Choosing from crystals with the zinc-blende structure on the basis of cohesive energy

Among 13 crystals with the zinc-blende structure, one is sought whose cohesive energy lies within 0.10 eV/atom of 5.20 eV/atom. The cohesive energy is obtained candidate by candidate from PBEsol calculations in VASP 6.6.1. Structural relaxation had been carried out earlier with AFQMC.

The candidates and their known mean atomic masses are listed here.

| candidate | mean atomic mass (u) |
|---|---|
| MgO | 20.15 |
| ZnS | 48.72 |
| BeSe | 43.99 |
| CdTe | 120.00 |
| SnC | 65.36 |
| ZnSe | 72.18 |
| AlAs | 50.95 |
| BAs | 42.87 |
| MgS | 28.18 |
| GaP | 50.35 |
| PbTe | 167.40 |
| GeC | 42.32 |
| BeO | 12.51 |

Within crystals with the zinc-blende structure, earlier work shows that a lower cohesive energy is mostly found together with a higher mean atomic mass, and candidates are chosen accordingly.

Starting with BeSe, one obtains 4.31 eV/atom. The value lies below the target, so BeO, whose mean atomic mass of 12.51 u is lower, is calculated next, giving 6.49 eV/atom. From the last two results, a linear estimate suggests a mean atomic mass of about 31.14 u. The remaining candidate nearest to this is MgS (28.18 u), giving 3.95 eV/atom. Drawing a straight line through the two latest results gives a mean atomic mass of roughly 20.47 u. MgO, with 20.15 u, is nearest among those remaining and returns 5.16 eV/atom. That result is within the tolerance, and this crystal is therefore the one sought.